### How to tune the electron affinity of AlBN2 (P3m1) through the thickness of a film with (11-20) faces

At which thickness of a film with (11-20) faces does the electron affinity of AlBN2 (P3m1) reach 2.482 eV? We allow a tolerance of 0.030 eV and find the answer with WC calculations in GPAW. The crystal structures used here were relaxed beforehand with a different method, PBEsol. To answer this, we work with a short list of settings: 4.3, 5.7, 7.1 and 8.6 Å. No other settings can be used for the runs.

The first run, at 4.3 Å, gives 3.090 eV.

A value that is too high at an extreme setting narrows the search a good deal: only the settings on one side are left. Following this, we move on to 7.1 Å. The calculation gives 2.495 eV.

The result at 7.1 Å is 2.495 eV, and this is close enough to 2.482 eV. In total we needed two runs.